# Tuning the volume per atom of Sr4PtO6 (R-3c) through the strain along [1-100] under uniaxial stress

For Sr4PtO6 (R-3c), the strain along [1-100] under uniaxial stress is varied until the volume per atom reaches 14.76 Å³ within 0.01 Å³. Each run is a PBEsol calculation in VASP. At present, the runs are limited to -2, -1, 0, +1 and +2 %.

The search opens with a run at 0 %, which gives 14.63 Å³. The value so far is too low. Since stretching a crystal usually gives it more volume, the next run uses +2 %, which gives 14.76 Å³. That result is close enough to 14.76 Å³, and the search stops after two runs.